Among 11 sheets that contain bromine, we look for one with an electron affinity of 3.2 eV, within 0.1 eV. Each candidate is calculated in turn with PBE+D3(BJ) in the unnamed code. Previous calculations supply the following values of band gap:

```
candidate	form	band gap (eV)
NaLiNb2Br12	single layer	1.485
CdBr2	turned 180°, Br over Br	3.120
AlBr3	2 layers	3.817
AuBr	2 layers	1.678
IrBr3	single layer	1.779
CaHBr	3 layers	4.028
Nb2SeS3Br4	2 layers	1.231
HfBrN	single layer	2.135
CaCdBr4	3 layers	3.183
LiBiBr2Cl2	2 layers	2.824
CrBr2	2 layers	0.339
```

Within sheets that contain bromine, earlier results link a larger band gap to a smaller electron affinity in most cases. This points the search to the next candidate. The first candidate is HfBrN, with an electron affinity of 4.0 eV. This is too high, so a crystal with a larger band gap is next: AlBr3, with 3.817 eV. It gives 3.1 eV. The search stops here, since this crystal meets the requirement. It took two runs.